Among 9 crystals that contain tungsten, a crystal is sought whose density lies within 0.40 g/cm³ of 4.00 g/cm³. The density is obtained candidate by candidate from PBEsol calculations in the unnamed plane-wave code. The known values of mean atomic mass for the candidates are collected in the table below.

| candidate | mean atomic mass (u) |
|---|---|
| W3O (Pm-3n) | 141.9 |
| LaWN3 (R3c) | 73.0 |
| W2C (Pbcn) | 126.6 |
| Al12W (Im-3) | 39.0 |
| WO2 (rutile) | 71.9 |
| LaWN3 (Amm2) | 73.0 |
| WSi (zinc blende) | 106.0 |
| WB2 (P6_3/mmc) | 68.5 |
| WO3 (Cmcm) | 58.0 |

Earlier results for crystals that contain tungsten show that those with a higher mean atomic mass mostly have a higher density, and this guides the choice of candidates.

The search started from WB2, for which the calculated density is 12.55 g/cm³. As the value is too high, the search moved to a lower mean atomic mass, taking Al12W (39.0 u). The outcome was 3.94 g/cm³. As this agrees with the target of 4.00 g/cm³, the crystal in question is the one sought, found after two runs.